## Locating the biaxial strain in the (11-20) plane at which ZnS (wurtzite) attains a required minimum direct gap

Using FLEUR MaX-R8.1 with PBEsol, we determined which biaxial strain in the (11-20) plane brings the minimum direct gap of ZnS (wurtzite) to 1.972 eV, allowing a deviation of 0.009 eV. The structures employed here were taken from earlier relaxations performed with PBE. Runs are available at -3.6, -2.4, -1.2 and 0 % and at no other settings.

We began at -1.2 %, which yields 1.988 eV. The value is too high. A further run at -2.4 % was needed to determine the direction of the trend, and gives 2.023 eV. The last step went in the wrong direction, so the next run was made on the other side, at 0 %. It gives 1.945 eV. No available setting meets the tolerance. The target, 1.972 eV, lies between the results for the neighbouring settings -1.2 % and 0 %, of which -1.2 % comes closer, at 1.988 eV. Interpolating linearly between them places the target at approximately -0.8 %.